Searching crystals that contain copper for a chosen volume per atom

This part looks for a crystal among 11 crystals that contain copper whose volume per atom is 24.23 Å³, with a tolerance of 0.50 Å³. Candidates are calculated one after the other with PBE+D3(BJ), using VASP. The table below lists the known mean atomic mass for each of the candidates.

| candidate | structure | mean atomic mass (u) |
|---|---|---|
| CuSn5O6 | Pm | 63 |
| Cd3Cu5O8 | Imm2 | 49 |
| GaCuTeSe | P3m1 | 85 |
| CdCuO2 | P4/mmm | 52 |
| InCuO2 | P4mm | 53 |
| CuI | zinc blende | 95 |
| GaCuCl4 | Cmmm | 46 |
| GaCuAsCl | I2_12_12_1 | 61 |
| ZnCuO2 | P3m1 | 40 |
| CuCl2 | R-3m | 45 |
| CuBr2 | C2/m | 74 |

For crystals that contain copper, previous calculations suggest that a higher mean atomic mass usually goes together with a larger volume per atom. The search made use of this trend.

The first candidate is Cd3Cu5O8, and its volume per atom comes out as 12.69 Å³.

Since the result is below the target, a crystal with a higher mean atomic mass is chosen next. This is CuI, whose mean atomic mass is 95 u, and it gives 26.61 Å³.

The last two results give a straight line. The target lies at a mean atomic mass of about 87 u. Of the candidates left, GaCuTeSe is closest (85 u). It gives 24.10 Å³.

This is within the tolerance of the target, so this crystal is the one that was looked for.